The question was which of 12 crystals of space group Amm2 had an effective electron mass of 0.221 mₑ, within 0.030 mₑ. We calculated the effective electron mass one candidate at a time, with GLLB-SC in GPAW 26.7.0. We did not relax the structures here. That had been done earlier with PBE. We started from earlier results. The table gives the minimum direct gap for each candidate.

```
candidate,minimum direct gap (eV)
Ba2ZrTiO6,5.4
PbZrO3,5.1
Cd2SeSO8,4.6
Ag5PS4Cl2,2.9
Ga3InN4,1.5
AlGa3As3P,1.4
Al4AsP3,2.5
Mg3Cd5Te8,2.2
SrHfO3,7.0
SrZrO3,6.7
Mg2Zn2SeS3,3.8
SrTiO3,4.4
```

We relied on a trend seen in crystals of space group Amm2. Where the minimum direct gap was larger, the effective electron mass was mostly larger too. The next candidate was picked on that basis. SrTiO3 was calculated first. The effective electron mass was 0.837 mₑ. Above the target. A crystal with a smaller minimum direct gap was needed. We took AlGa3As3P (1.4 eV), which gave 0.079 mₑ. We drew a straight line through the last two results. It reached the target at a minimum direct gap of about 2.0 eV. The closest remaining candidate was Mg3Cd5Te8 (2.2 eV). It gave 0.140 mₑ. The linear estimate gave a minimum direct gap of about 3.3 eV. Ag5PS4Cl2, at 2.9 eV, was the nearest candidate left. Its result was 0.250 mₑ. The crystal matched the target. We stopped here.